### Target work function of Te (P3_221) and the corresponding thickness of a film with (0001) faces

Calculations with PBE in VASP were used to find the thickness of a film with (0001) faces at which Te (P3_221) attains a work function of 4.48 eV, within 0.03 eV. Results can be obtained at 4, 9.9, 15.9 and 21.9 Å, and at no other settings.

Initially, a value of 4.15 eV was obtained at 4 Å.

With the first run placed at the end of the range and its value found to be too low, the settings on one side were excluded. The calculation at 9.9 Å followed and gave 4.48 eV. As this falls within the tolerance, no further settings were examined.